### A search by minimum direct gap among crystals that contain calcium

We search 17 crystals that contain calcium for a minimum direct gap of 6.19 eV, within 0.20 eV. The calculations use HSE06@PBE in GPAW 26.7.0. One candidate is done at a time. A relaxation with PBE preceded these calculations. The mean atomic mass of each candidate is already known:

| candidate | mean atomic mass (u) |
|---|---|
| CaLu2S4 (spinel) | 74.0 |
| CaZrAl2O6 (P4/mmm) | 28.1 |
| CaZnCd2O4 (Pm) | 49.3 |
| CaReH9 (P6_3/mmc) | 21.4 |
| Ca3ZnF8 (Cmmm) | 28.1 |
| CaCdAsBr (Pmm2) | 76.8 |
| Sr2CaCl6 (I4/mmm) | 47.6 |
| CaIn2Se4 (I-42m) | 83.7 |
| Ca2PI (R-3m) | 59.5 |
| Ca2MgZn3O6 (R3) | 33.0 |
| CaZn2O3 (P3m1) | 36.5 |
| SrCaLi8B4O12 (P2/m) | 16.1 |
| CaMgI2F2 (R-3m) | 59.4 |
| CaHfAl2O6 (Imm2) | 36.9 |
| BaCa7Zn4S12 (Pm) | 44.3 |
| Ca3In2N4 (C2/c) | 45.1 |
| BaCaSO (R3m) | 56.4 |

In crystals that contain calcium, the minimum direct gap is mostly smaller where the mean atomic mass is higher. Earlier results show this, and we use it to choose.

The search begins with Ca2PI, whose minimum direct gap is 2.92 eV.

Since the result is too low, the next candidate has a lower mean atomic mass. This is CaReH9, with 21.4 u. Its result: 4.46 eV.

The last result is too low. So a crystal with a lower mean atomic mass is next: SrCaLi8B4O12, with 16.1 u. It gives 6.25 eV.

The tolerance is met, so this is the crystal we wanted.